This entry determines the thickness of a film with (100) faces at which the mean nearest-neighbour distance of Sc4AlN5 (C2/m) reaches 2.104 Å, within 0.007 Å, using PBEsol calculations in the unnamed code. Of all possible settings, only 4.5, 9, 13.5 and 18 Å are covered by calculations.

A first calculation at 4.5 Å returns 1.958 Å. Too low a value at the very first setting, which lies at one end of the range, leaves settings on one side only. Of these, 9 Å is tried next and gives 2.035 Å. A further step in the same direction, to 13.5 Å, returns 2.080 Å. The direction was right but the step too small. At 18 Å, further on, the result is 2.101 Å. The search is complete after four runs, since the result lies within the tolerance.